The task is to set the share of W replaced by Mo so that the lattice parameter c of WN (WC type) is 2.8929 Å, give or take 0.0030 Å. We use r2SCAN calculations in the unnamed plane-wave code. The runs are limited to 0, 25, 50, 75 and 100 %.

At 100 %, the first run gives 2.8421 Å. The search started at one end of the range, and the result was too low. That leaves only the settings on one side. I chose 75 % for the next run. The result was 2.8571 Å. From the last two runs, a straight line puts the target near 15 %. We use 25 %, which is nearest. This gives 2.8804 Å. The last change was in the right direction. It was not enough, so we go on to 0 %. This gives 2.8939 Å. This result is within the tolerance. The search took four runs in total.

The next table shows every run in the order it was done.

| share replaced (%) | c (Å) |
|---|---|
| 100 | 2.8421 |
| 75 | 2.8571 |
| 25 | 2.8804 |
| 0 | 2.8939 |